The question here is which biaxial strain in the (0001) plane gives MoS2 (P6_3/mmc) a volume per atom of 16.168 Å³, within 0.040 Å³, and we settled it with LDA calculations in CP2K. The available runs are restricted to -3, -2, -1 and 0 %, and intermediate settings were not computed.

We started at 0 %, which gives 16.929 Å³. It is known that stretching a crystal usually gives it more volume. As the value so far is too high, the search turned to -2 %, where the result was 16.402 Å³. A straight line through the last two runs reaches the target at about -2.9 %. The nearest available setting is -3 %, which gives 16.142 Å³. This is within the tolerance, which ends the search after three runs.